At which biaxial strain in its plane does the minimum direct gap of TiSn2S6 (single layer) reach 0.803 eV, within 0.007 eV? We answer this with LDA calculations in CP2K. The accessible settings are restricted to -1.5, -0.75, 0, +0.75 and +1.5 %.

The first run, at 0 %, gives 0.846 eV. Too high, but the trend is not yet known. A second run at +1.5 % yields 0.887 eV.

The last two results, joined by a straight line, meet the target near -1.57 %. At -1.5 %, the closest available setting, the value is 0.753 eV. Bracketed by -1.5 % and 0 %, the target calls for a run at -0.75 %, which yields 0.805 eV. This meets the target of 0.803 eV within tolerance, ending the search after four runs.